Among 11 crystals that contain carbon, which one has a Young's modulus of 265 GPa, within 9 GPa? I find out with GFN1-xTB calculations in tblite, one crystal at a time. For each candidate, the mean nearest-neighbour distance is known from earlier work, and I collect the values in the following table.

\begin{tabular}{lr}
\hline
candidate & mean nearest-neighbour distance (Å) \\
\hline
TaSi3Ge3C (P3m1) & 2.24 \\
Si3GeSnC5 (C222\_1) & 1.94 \\
Si3PbC4 (P-43m) & 1.98 \\
Ge4C (C2/m) & 2.17 \\
GeC (zinc blende) & 2.01 \\
Si3Ge3SnC (R3m) & 2.21 \\
Si5PbC6 (P31m) & 1.95 \\
V2C (Fd-3m) & 2.05 \\
Si5Ge3PbC3 (P3m1) & 2.12 \\
Ge8Sn3C (Pm) & 2.36 \\
Si4PbC5 (I-4m2) & 1.96 \\
\hline
\end{tabular}

In earlier results for crystals that contain carbon, the mean nearest-neighbour distance and the Young's modulus mostly move in opposite directions: a larger mean nearest-neighbour distance usually means a lower Young's modulus. I let this guide the search.

I start with Si3GeSnC5. The calculation gives 288 GPa. Since the value is too high, I move to Si3PbC4, whose mean nearest-neighbour distance is larger at 1.98 Å. The result is 276 GPa. The last two results, joined by a straight line, point to a mean nearest-neighbour distance of about 2.02 Å. I pick GeC, the nearest remaining candidate with 2.01 Å, which gives 265 GPa. This is the crystal I was looking for, so the search ends after three runs.